# Screening of films that contain scandium by ionisation energy

Using LDA in Quantum ESPRESSO, the ionisation energy of 10 films that contain scandium is calculated one candidate at a time until one lies within 0.100 eV of 8.059 eV. Values of the band gap for all candidates were available from earlier calculations and are collected below.

\begin{tabular}{lrrr}
\hline
candidate & crystal structure & film & band gap (eV) \\
\hline
Sc3AlInN5(110) & I4mm & 6.6 Å & 1.077 \\
RbScO2(11-20) & R-3m & 4.8 Å & 2.087 \\
ScInN2(100) & C2/m & 20.4 Å & 1.636 \\
YSc5N6(100) & C2/m & 9.6 Å & 0.231 \\
ScIn3Te4(100) & I-42m & 12.4 Å & 0.402 \\
ScZnAlO4(11-20) & R3m & 8.0 Å & 3.140 \\
ScGaN2(11-20) & R-3m & 9.3 Å & 1.135 \\
Sc2Ga5In3N10(11-20) & – & 8 Å, Sc at the surface & 1.459 \\
Cs2NaScF6(110) & Fm-3m & 12.1 Å & 6.099 \\
ScInO3(11-20) & R3c & 8.0 Å & 2.308 \\
\hline
\end{tabular}

Among films that contain scandium, a larger band gap has mostly gone with a higher ionisation energy in earlier results, and the search uses this as a guide.

We start with Sc2Ga5In3N10(11-20), which gives 4.598 eV.

Being below the target, this calls for a larger band gap. ScZnAlO4(11-20), at 3.140 eV, gives 6.132 eV.

The value is too low, so we turn to Cs2NaScF6(110), whose band gap is larger at 6.099 eV. Its result is 8.049 eV.

This crystal meets the target of 8.059 eV within the tolerance, and the search stops.